The aim is to find the strain along [1-100] under uniaxial stress at which AlAs (wurtzite) has a minimum direct gap of 1.698 eV, within 0.010 eV. The minimum direct gap is calculated with LDA in VASP 6.6.1. The available settings are restricted to -0.75, 0, +0.75 and +1.5 %.

The first run, at +0.75 %, gives 1.652 eV. The result falls short of the target, and one run gives no direction. The second run, at −0.75 %, yields 1.731 eV.

A straight line through the two latest results gives about −0.12 %. The nearest setting that can be used is 0 %. It gives 1.726 eV. Final state of the search: no setting within the tolerance. The results for the neighbouring settings 0 % and +0.75 % enclose 1.698 eV. Of the two, 0 % comes closest, at 1.726 eV. The straight-line estimate for reaching the target is about +0.28 %.